Calculations with PBEsol in the unnamed plane-wave code, made for one candidate at a time, are used to identify which of 12 crystals of space group P3m1 has a bulk modulus of 259.2 GPa, within 8.0 GPa. Values of the volume per atom, taken from earlier calculations, are shown for every candidate in the table.

| candidate | volume per atom (Å³) |
|---|---|
| Cd4SeS3 | 25.52 |
| TiNb2GeC4 | 13.14 |
| AlGa2InSb4 | 30.20 |
| InAu2SnSb | 23.86 |
| ZrMo2CN2 | 10.65 |
| Ga6SbAs5 | 23.64 |
| Al6SbAs4P | 23.39 |
| Al2InAs2P | 23.66 |
| Ta2V2CN | 12.01 |
| V2CoNi2Si4 | 13.21 |
| AlIn3As3N | 23.37 |
| MgCd5Te4Se2 | 31.95 |

Earlier results for crystals of space group P3m1 show that those with a larger volume per atom mostly have a lower bulk modulus, and this guides the choice.

1. The first candidate is MgCd5Te4Se2, with a calculated bulk modulus of 42.9 GPa.
2. The value is below the target. Moving to a smaller volume per atom, the search turns to V2CoNi2Si4 (13.21 Å³), which gives 178.5 GPa.
3. This is too low, so a crystal with a smaller volume per atom comes next: ZrMo2CN2, whose volume per atom is 10.65 Å³. It gives 308.0 GPa.
4. Joining the last two results by a straight line gives a volume per atom of roughly 11.61 Å³ for the target. With a volume per atom of 12.01 Å³, Ta2V2CN is the closest of those left, and its result is 254.8 GPa.

The search concludes with Ta2V2CN, whose value of 254.8 GPa meets the target.